Using GPAW with r2SCAN, the formation energy is calculated for one of 13 crystals of space group Immm after another, until one comes within 0.0900 eV/atom of −1.3371 eV/atom.

The table below gives the known mean atomic mass for each candidate.

```
candidate,mean atomic mass (u)
GaIn2Te3,114
Ti2MoN3,39
HgPb2Te3,166
ZrTi3O8,30
NiIr2,148
ZrSi2O6,27
SnPb4S5,111
HfTa2C3,96
TiW3Si8,69
CuAgAu2Sn2,134
GaIn2S3,66
Ti2NbN3,38
AlGaIn2Te3Se,99
```

Among crystals of space group Immm, a higher mean atomic mass has mostly gone with a higher formation energy in earlier results. That is a useful guide for picking the next candidate.

1. Starting with GaIn2Te3, the calculation gives −0.3337 eV/atom.
2. Too high. Moving to a lower mean atomic mass, the next choice is GaIn2S3 (66 u), which yields −0.5335 eV/atom.
3. Since the result is above the target, a crystal with a lower mean atomic mass comes next. ZrTi3O8, at 30 u, gives −3.3753 eV/atom.
4. To bring the value up, a crystal with a higher mean atomic mass is needed. Ti2MoN3, with a mean atomic mass of 39 u, gives −1.3710 eV/atom.

That is close enough to −1.3371 eV/atom, which makes this the crystal the search was after.